## Screening crystals that contain hafnium for a chosen minimum direct gap

A minimum direct gap of 0.96 eV, within 0.20 eV, is sought among 8 crystals that contain hafnium, calculating the candidates one by one with r2SCAN-L in VASP 6.6.1. Already known for each candidate is the mean atomic mass, listed as follows.

| candidate | structure | mean atomic mass (u) |
|---|---|---|
| CaHfF6 | Fm-3m | 42 |
| Zr2HfSiC4 | P3m1 | 55 |
| HfGaAu | half-Heusler | 148 |
| HfSiO4 | I4_1/amd | 45 |
| HfTi2SiC4 | P3m1 | 44 |
| SrHfO3 | R-3c | 63 |
| MgHfN2 | P3m1 | 58 |
| Hf2SiGeO8 | I-4m2 | 49 |

Earlier results for crystals that contain hafnium show that those with a higher mean atomic mass mostly have a smaller minimum direct gap. The choice of candidate follows this rule. First, Zr2HfSiC4 is calculated, giving 1.41 eV. Since the result is too high, SrHfO3 is taken next, with its higher mean atomic mass of 63 u. It gives 4.48 eV. Contrary to the rule of thumb, SrHfO3 lies further from the target, which shows that the mean atomic mass does not decide alone. The search continues. Since the result lies above the target, the next candidate should have a higher mean atomic mass. The choice is HfGaAu (148 u), giving 1.00 eV. After three runs, HfGaAu gives 1.00 eV and so meets the target.